Calculations with EAM, performed in LAMMPS, are used to determine the biaxial strain in the (0001) plane at which the volume per atom of TiAl (WC type) equals 16.351 Å³ to within 0.030 Å³. Calculations are available only at the following settings: -1, 0, +1 and +2 %.

A first calculation is made at 0 % and returns 16.581 Å³. So far the value is too high. It is known that stretching a crystal usually gives it more volume. The search therefore moves to -1 %, and the result is 16.351 Å³. This value satisfies the tolerance, and the search therefore ends.